This search looked for a crystal among 14 films with (10-10) faces whose surface energy was 0.9 J/m² to within 0.1 J/m². Each candidate was calculated separately with PET-OMAD-S in UPET.

The following values of mean nearest-neighbour distance, one per candidate, came from earlier calculations.

| candidate | crystal structure | film | mean nearest-neighbour distance (Å) |
|---|---|---|---|
| LuTe(10-10) | NiAs type | 10.4 Å | 2.939 |
| CuRhO2(10-10) | R-3m | 5.3 Å | 1.830 |
| TiPdGe(10-10) | P-62m | 7.6 Å | 2.530 |
| Sn3Te2Se(10-10) | P-3m1 | 7.6 Å | 2.879 |
| TaNbN2(10-10) | P-3m1 | 5.0 Å | 2.103 |
| WMoSi2(10-10) | P-3m1 | 10.7 Å | 2.464 |
| IrRu(10-10) | P-3m1 | 7.0 Å | 2.596 |
| NbCrGe(10-10) | P-62m | 5.8 Å | 2.510 |
| AlP(10-10) | wurtzite | 10.0 Å | 2.321 |
| ZrTa2C3(10-10) | P-3m1 | 11.0 Å | 2.128 |
| Ti3Ta3Cu2Ru4(10-10) | P-3m1 | 11.4 Å | 2.562 |
| ZnPtSn2(10-10) | P-3m1 | 7.6 Å | 2.619 |
| Mg5In(10-10) | P-62m | 14.4 Å | 3.115 |
| CuAu5Sn6(10-10) | P-3m1 | 11.2 Å | 2.725 |

Candidates were picked using a trend seen in earlier results for films with (10-10) faces, where those with a larger mean nearest-neighbour distance mostly showed a lower surface energy.

For the first candidate, Mg5In(10-10), the calculated surface energy was 0.7 J/m². The value was too low. The search moved to a smaller mean nearest-neighbour distance with LuTe(10-10) (2.939 Å), which gave 0.5 J/m². With LuTe(10-10), the value went the wrong way despite the rule of thumb, so mean nearest-neighbour distance was not the only factor. The search was continued. Being too low, the value called for a crystal with a smaller mean nearest-neighbour distance. Sn3Te2Se(10-10), at 2.879 Å, was chosen and gave 0.4 J/m². Against the rule of thumb, the value for Sn3Te2Se(10-10) lay further from the target, so mean nearest-neighbour distance was not all that counted. More candidates followed. To bring the value up toward the target, ZnPtSn2(10-10) was taken next for its smaller mean nearest-neighbour distance of 2.619 Å. The result was 0.8 J/m². This crystal was accepted as the one sought, which ended the search.